## Searching crystals of space group I-4 for one with the wanted minimum direct gap

I looked for one of 12 crystals of space group I-4 with a minimum direct gap of 1.57 eV within 0.10 eV, calculating the candidates one by one with PBE in GPAW.

The table below gives the volume per atom for each candidate, taken from earlier calculations.

```
candidate   volume per atom (Å³)
BaSrHfSnO6                14.312
Al2CuAgS4                 20.245
HfSi4GeN8                 11.032
LaYNb2O8                  13.468
In2HgSe4                  30.370
KGe2BiP4                  24.636
In2CdSe4                  30.148
LiIn2AgSe4                27.993
Al2HgTe4                  33.620
Ga2HgTe4                  33.611
LaLuNb2O8                 13.287
Ga2CdTe4                  33.509
```

Earlier results for crystals of space group I-4 show that those with a larger volume per atom mostly have a smaller minimum direct gap, and I used that to guide the choice. The search began with Al2HgTe4, giving 1.16 eV. Too low, so I moved to a crystal with a smaller volume per atom, namely In2HgSe4 (30.370 Å³), which gave 0.65 eV. With In2HgSe4 the search went backwards, despite the rule of thumb, so the volume per atom evidently isn't everything. With the result too low, I turned to LiIn2AgSe4, which has a smaller volume per atom (27.993 Å³), and obtained 0.78 eV. Fitting a straight line to the last two results gives a volume per atom of 13.548 Å³ or so for the target. Among the rest, LaYNb2O8 is closest at 13.468 Å³, and its value came to 4.03 eV. Drawing a straight line through the two latest results gives about 24.462 Å³ for the volume per atom. KGe2BiP4, at 24.636 Å³, is the nearest of the remaining crystals, and its result was 0.51 eV. A straight line through the last two results puts the target at a volume per atom of about 21.273 Å³. Of those left, Al2CuAgS4 comes nearest with 20.245 Å³, and it gave 1.54 eV. So this is the crystal in question, and the search ended after six runs.